Which of 8 crystals of space group R3m that contain bromine has a volume per atom of 25.7 Å³, within 0.4 Å³? I calculate the volume per atom with MACE-MPA-0+D3(BJ) in MACE, one candidate at a time. I list the known mean atomic mass for each candidate here.

```
candidate	mean atomic mass (u)
MgZnBrN	45.9
AgAuBr2O8	49.4
Hf2BrN2Cl	83.4
LiBrO3	27.0
CaMgPBr	43.8
NiIBr	88.5
BaYbPBr	105.3
CsBrO3	52.2
```

I choose the candidates using a trend from earlier results: among crystals of space group R3m that contain bromine, the volume per atom is mostly larger where the mean atomic mass is higher.

I start with MgZnBrN. The calculation gives 14.4 Å³.

Since the value is too low, I move to BaYbPBr, whose mean atomic mass is higher at 105.3 u. The result is 31.0 Å³.

By a straight line through the two latest results, the target should lie at a mean atomic mass near 86.3 u. The remaining crystal closest to this is NiIBr (88.5 u). Its result is 25.8 Å³.

That fits 25.7 Å³ within the tolerance, and the search ends after three runs.